In2SiGeO7 (Cm): dependence of the minimum direct gap on biaxial strain in the (001) plane

Calculations with PBE+D3 in SIESTA 5.4.2 were used to find the biaxial strain in the (001) plane that brings the minimum direct gap of In2SiGeO7 (Cm) to 2.633 eV within 0.010 eV. Structural relaxation was carried out beforehand with PBEsol. Within this data set, the setting takes the values -3, -2, -1 and 0 % only.

The first run, at -2 %, gives 2.739 eV. As the value is above the target and its dependence on the setting is not yet known, a further run was made at -1 %, yielding 2.635 eV. This meets the target within the tolerance, so the search terminates.